Among 14 crystals of space group Pmmm that contain niobium, one with a density of states near the Fermi level within 0.040 states/eV per atom of 1.478 states/eV per atom is sought. Calculations with PBE in VASP are run for one candidate at a time.

Earlier calculations give the mean nearest-neighbour distance for every candidate, as listed here.

| candidate | mean nearest-neighbour distance (Å) |
|---|---|
| Ta3NbAl4 | 2.827 |
| NbVSiGe | 2.589 |
| NbCoRuMo | 2.700 |
| Zr2HfNbSi4 | 2.685 |
| Zr2TaNbSi4 | 2.647 |
| ScNbH2 | 1.949 |
| Nb2CoNi | 2.690 |
| Ti2TaNbRu4 | 2.684 |
| ZrHfNb2N4 | 2.234 |
| Zr2TiNbSi4 | 2.642 |
| Zr5Nb | 3.024 |
| Ti5Nb | 2.880 |
| Hf2TiNbSi4 | 2.664 |
| Ti2NbRu4W | 2.660 |

Guided by earlier results for crystals of space group Pmmm that contain niobium, the search assumes that a larger mean nearest-neighbour distance mostly means a higher density of states near the Fermi level.

1. Starting with Zr2TaNbSi4, the calculation gives 0.484 states/eV per atom.
2. Too low. The search turns to Zr5Nb, whose mean nearest-neighbour distance of 3.024 Å is larger, and finds 1.477 states/eV per atom.

This crystal is the one that was looked for, found after two runs.